I look for an effective hole mass of 0.128 mₑ, within 0.030 mₑ, among 11 crystals of space group R3m. Each candidate is calculated separately with LDA in SIESTA 5.4.2. Before computing the values, I relaxed the structures with PBEsol.

Earlier calculations give the band gap of each candidate:

\begin{tabular}{lr}
\hline
candidate & band gap (eV) \\
\hline
GaIn3P4 & 0.486 \\
Ga4InP5 & 1.069 \\
TiSiC2 & 1.205 \\
ScZnAlO4 & 2.548 \\
Hf2CoAuSn2 & 0.836 \\
Sc2ZnO4 & 2.659 \\
K2TeI3Cl3 & 1.664 \\
Si3Ge2 & 0.365 \\
Zn8TeSe7 & 0.429 \\
Zn4CdTe5 & 0.889 \\
Mg4Cd3Se3S4 & 1.256 \\
\hline
\end{tabular}

I rely on a trend seen in earlier results for crystals of space group R3m: a larger band gap usually means a larger effective hole mass. ScZnAlO4 comes first. It gives 1.001 mₑ. Too high. Moving to a smaller band gap, the next choice is Hf2CoAuSn2 (0.836 eV), which yields 0.477 mₑ. That is above the target. Next is Si3Ge2, with a smaller band gap of 0.365 eV. Result: 0.139 mₑ. This crystal fits, which ends the search.